**Determination of the thickness of a film with (100) faces at which ZnCd2Se2S (I-4m2) attains a specified minimum direct gap**

The question considered is which thickness of a film with (100) faces brings the minimum direct gap of ZnCd2Se2S (I-4m2) to 2.004 eV, with a tolerance of 0.020 eV. It is answered by r2SCAN calculations in the unnamed plane-wave code. Results exist for the settings 4.2, 6.3, 8.4 and 10.5 Å only. Intermediate settings were not computed.

The search begins at 10.5 Å, where the result is 1.827 eV.
A value that is too low at the outermost setting leaves only one direction open. This was the outcome of the first run, and the search continued with 6.3 Å, which gave 1.994 eV.
The search therefore ends, having required two runs in total.